### A wanted band gap sought among crystals of three elements

To identify which of 11 crystals of three elements reaches a band gap of 1.64 eV, within 0.10 eV, the candidates are calculated in turn with PBEsol in VASP 6.6.1.

Values of the formation energy, obtained in earlier calculations, are given for each candidate in the following table.

```
candidate             formation energy (eV/atom)
CrInBr3 (P2_1/c)                           -0.71
In3CuAg (P3m1)                              0.03
Mg3Ag2Se4 (P-43m)                          -0.77
CdHg4S5 (I-4m2)                            -0.26
ZnAgP (half-Heusler)                        0.03
Nb2CN (Amm2)                               -0.94
ZnSiO3 (R-3)                               -2.28
NaNbO3 (P4mm)                              -2.59
Ti3GeO8 (Cm)                               -2.80
Li3SbSe3 (R-3)                             -0.85
Cu2PI (R-3m)                                0.06
```

For crystals of three elements, a higher formation energy has mostly been found together with a smaller band gap. The next candidate is chosen on this basis.

CrInBr3 is calculated first and yields 0.21 eV.

As the value is too low, NaNbO3 is calculated next, its formation energy being lower at -2.59 eV/atom. The result is 1.69 eV.

The target is met by this crystal, so no further candidates are examined.